Among 14 films with (11-20) faces, we look for a surface energy of 0.5 J/m² within 0.1 J/m². Candidates are run one after another with PET-OMAD-S in UPET 0.3.1.

For each candidate, the mean nearest-neighbour distance from earlier calculations is as follows.

\begin{tabular}{lrrr}
\hline
candidate & crystal structure & film & mean nearest-neighbour distance (Å) \\
\hline
SrCaTeS(11-20) & R3m & 6.6 Å & 2.877 \\
InAlSb2(11-20) & R3m & 4.5 Å & 2.672 \\
CaMgTe2(11-20) & P3m1 & 7.1 Å & 2.803 \\
Y2ScGaN4(11-20) & R3m & 6.6 Å & 2.078 \\
ZrTiN2(11-20) & R-3m & 6.3 Å & 2.032 \\
SiGe2Pb(11-20) & R3m & 4.2 Å & 2.457 \\
LaY4N5(11-20) & R-3m & 5.3 Å & 2.339 \\
Ga2In3As3P2(11-20) & R3m & 4.1 Å & 2.450 \\
Li3Ga2(11-20) & R-3m & 8.7 Å & 2.623 \\
Ti4Al2CN(11-20) & P-3m1 & 4.5 Å & 2.176 \\
Si3GeSnC3(11-20) & P3m1 & 5.1 Å & 1.928 \\
Nb2SbC(11-20) & P6\_3/mmc & 8.3 Å & 2.315 \\
CuAuPdSn2(11-20) & P3m1 & 6.7 Å & 2.634 \\
Be3HgSe2S2(11-20) & R3m & 3.6 Å & 2.118 \\
\hline
\end{tabular}

For films with (11-20) faces, earlier results mostly pair a larger mean nearest-neighbour distance with a lower surface energy. Candidates are picked with this in mind.

The first candidate is SiGe2Pb(11-20), with a surface energy of 0.7 J/m².

With the result too high, we turn to CuAuPdSn2(11-20), which has a larger mean nearest-neighbour distance (2.634 Å). Result: 0.8 J/m².

Against expectation, CuAuPdSn2(11-20) took the value away from the target. Clearly more than mean nearest-neighbour distance matters here, and the search goes on. With the result too high, we turn to CaMgTe2(11-20), which has a larger mean nearest-neighbour distance (2.803 Å). Result: 0.3 J/m².

The linear estimate from the last two results is a mean nearest-neighbour distance of about 2.735 Å. InAlSb2(11-20), with 2.672 Å, is nearest among those left and gives 0.4 J/m².

The search is therefore over: this crystal meets 0.5 J/m².